### A screen of crystals that contain oxygen by longitudinal speed of sound

To find a crystal with a longitudinal speed of sound of 7.70 km/s within 0.10 km/s among 14 crystals that contain oxygen, candidates are calculated one after another with PET-OMat-S in UPET 0.3.1.

The search can draw on the mean atomic mass, which is known for every candidate:

| candidate | structure | mean atomic mass (u) |
|---|---|---|
| Ti2TaIrO8 | Pmmm | 50 |
| AlGaRu4O8 | F-43m | 45 |
| LaScO3 | P-6m2 | 46 |
| Hf2TiVO8 | P-1 | 49 |
| Ti2NbVO8 | C222 | 31 |
| K2TiWO6 | P4/mmm | 41 |
| SrCaTi2O6 | Fm-3m | 32 |
| Li2MoGeO6 | R-3 | 28 |
| MgMnC2O6 | R-3 | 20 |
| GeO2 | R32 | 35 |
| ZnCr4CoO8 | F-43m | 33 |
| Ba2ZnTeO6 | Fm-3m | 56 |
| K2ZrMoO6 | P4/mmm | 36 |
| HfNb3O8 | C2/m | 49 |

Earlier results for crystals that contain oxygen show that those with a higher mean atomic mass mostly have a lower longitudinal speed of sound, and this guides the choice of candidates.

The search opens with HfNb3O8, at 7.02 km/s.

The next candidate, K2TiWO6, has a lower mean atomic mass of 41 u, chosen because the last result was too low. Its result is 7.45 km/s.

Joining the last two points by a straight line gives about 36 u as the mean atomic mass for the target. Among those left, K2ZrMoO6 at 36 u is nearest, with a result of 7.72 km/s.

With this result the crystal sought is found, and no further candidates are examined.